For NiSi3P4 (I-42m), the aim is a mean nearest-neighbour distance of 2.186 Å, within 0.002 Å. The pressure is varied, and each setting is calculated with MACE-MPA-0 in MACE. The accessible settings are limited to 0, 2, 4 and 6 GPa.

The search begins at 4 GPa, which yields 2.174 Å. The value so far is too low. It is known that pressure usually brings the atoms closer together. The next run therefore uses 0 GPa, which gives 2.197 Å.

A linear estimate based on the two most recent runs gives about 1.9 GPa. The nearest setting available is 2 GPa, and the result there is 2.185 Å. With this value the target is reached within the tolerance. The search is complete.

Table 1 gathers the runs described in this section. Each row corresponds to one run, in the order performed.

```
pressure (GPa)  mean nearest-neighbour distance (Å)
4                                             2.174
0                                             2.197
2                                             2.185
```